Among 9 crystals that contain molybdenum, I searched for one with an elastic constant C44 within 5.0 GPa of 101.9 GPa, calculating the candidates one at a time with PET-OMAD-S in UPET. The table below lists the formation energy of each candidate, taken from earlier calculations.

```json
[
  {"candidate": "TaMoN", "structure": "P3m1", "formation energy (eV/atom)": -0.65},
  {"candidate": "WMoSi2Ge2", "structure": "P4mm", "formation energy (eV/atom)": -0.31},
  {"candidate": "W3Mo5N8", "structure": "P-6m2", "formation energy (eV/atom)": -0.52},
  {"candidate": "ZrNb2MoN4", "structure": "P-6m2", "formation energy (eV/atom)": -1.23},
  {"candidate": "TiTaMo2", "structure": "P4/mmm", "formation energy (eV/atom)": -0.11},
  {"candidate": "AlWMo2", "structure": "P4_2/mmc", "formation energy (eV/atom)": -0.17},
  {"candidate": "TaW2Mo", "structure": "P4/mmm", "formation energy (eV/atom)": -0.06},
  {"candidate": "TaNbMo2", "structure": "Heusler", "formation energy (eV/atom)": -0.14},
  {"candidate": "Al2W5Mo", "structure": "P-4m2", "formation energy (eV/atom)": -0.07}
]
```

I relied on a trend seen in earlier results for crystals that contain molybdenum: where the formation energy is higher, the elastic constant C44 mostly falls.

The first candidate is TaW2Mo, and its elastic constant C44 comes out as 89.2 GPa. The result lies below the target, so the next candidate was TaNbMo2, with a lower formation energy of -0.14 eV/atom. Its result is 40.4 GPa. The rule of thumb failed for TaNbMo2, whose result moved away from the target. The formation energy is not the only factor, so I went on with the search. Since the result is too low, the next candidate has a lower formation energy. I chose TaMoN (-0.65 eV/atom), which gives 104.7 GPa. So this is the crystal that the search was meant to find, reached after three runs.